The aim is to find the share of As replaced by P at which the mean nearest-neighbour distance of Al2BiAs (R3m) reaches 2.535 Å, within 0.004 Å. Calculations with PBE in VASP are used to answer this. Calculations are available only at 0, 25, 50, 75 and 100 %, so the question can be answered only for these settings.

For the first run, at 50 %, the value obtained is 2.516 Å. Too low a value after one run leaves the direction open, so 75 % is tried next and gives 2.502 Å. A straight line through the last two runs reaches the target at about 16 %. The nearest available setting is 25 %, which gives 2.536 Å. This lies within the tolerance, and the search ends.